Goal: pick, from 12 crystals of space group P4/mmm, a crystal with an elastic constant C11 of 43 GPa within 9 GPa. The elastic constant C11 comes from SevenNet-0 runs in SevenNet 0.13.0, one candidate at a time. The table below lists the mean nearest-neighbour distance of each candidate from earlier calculations.

| candidate | mean nearest-neighbour distance (Å) |
|---|---|
| Mn2ZnAu | 2.731 |
| KGeI2Br | 3.088 |
| Al2NiRh | 2.560 |
| Mn6InSnC2 | 2.120 |
| BaCaV2O6 | 2.098 |
| NaBi | 3.421 |
| Fe5Ni2Pt3 | 2.586 |
| Mn2ZnNi | 2.551 |
| Mg2ZrTiO6 | 2.088 |
| SmY2ClO4 | 2.380 |
| NiAg | 2.715 |
| BaSr2Nb3O9 | 2.216 |

Within crystals of space group P4/mmm, a larger mean nearest-neighbour distance mostly means a lower elastic constant C11, as earlier results show. This trend steers the selection.

First, SmY2ClO4 yields 156 GPa. Above target. Next comes KGeI2Br, with a larger mean nearest-neighbour distance (3.088 Å), and the result is 42 GPa. That result matches the target within the tolerance, and this crystal is the one the search looks for.